### A target band gap among crystals of space group C222

Using r2SCAN in the unnamed plane-wave code, we calculate the band gap of 9 crystals of space group C222 one at a time until one comes to 4.202 eV, within 0.200 eV. Earlier calculations provide the formation energy of every candidate. We collect them in the following table.

```
candidate      formation energy (eV/atom)
TiC2O6                              −1.61
Si4GeSnO12                          −2.51
Ge3Sn9O16                           −1.54
Sr2TiTaNi2As4                       −0.88
ZrTi3Si4Ge4                         −0.44
Zr3TiSi4Ge4                         −0.49
CuAuSn8                              0.08
In6SbAsP4                           −0.33
Zr3HfO8                             −3.72
```

For crystals of space group C222, earlier results suggest that the band gap is mostly smaller where the formation energy is higher. We let this guide the search.

1. The first candidate is ZrTi3Si4Ge4, and its band gap comes out as 0.000 eV.
2. That is too low, so next comes a crystal with a lower formation energy: Si4GeSnO12, whose formation energy is −2.51 eV/atom. It gives 4.341 eV.

Its value matches the target of 4.202 eV within the tolerance, so this is the crystal the search was meant to find.